### Adjusting the strain along [1-100] under uniaxial stress to reach a target phonon-limited electron mobility at 300 K in AlBPN (P3m1)

For AlBPN (P3m1), we want to find the strain along [1-100] under uniaxial stress at which the phonon-limited electron mobility at 300 K comes to 353.54 cm²/(V s), within 0.40 cm²/(V s). We answer this with calculations using PBEsol in Quantum ESPRESSO. The mobility also draws on other calculations: HSE06 bands from VASP, and GGA electron–phonon couplings from Quantum ESPRESSO. Only the following settings are open to us for calculations: -1.5, -1, -0.5 and 0 %. Any answer must come from one of these.

Our first calculation is at 0 %, and the result is 348.25 cm²/(V s). A value that is too low at an extreme setting narrows the search a good deal: only the settings on one side are left. Following this, we move on to -0.5 %. The calculation gives 353.37 cm²/(V s). Because this is within the tolerance, the search is finished after two runs.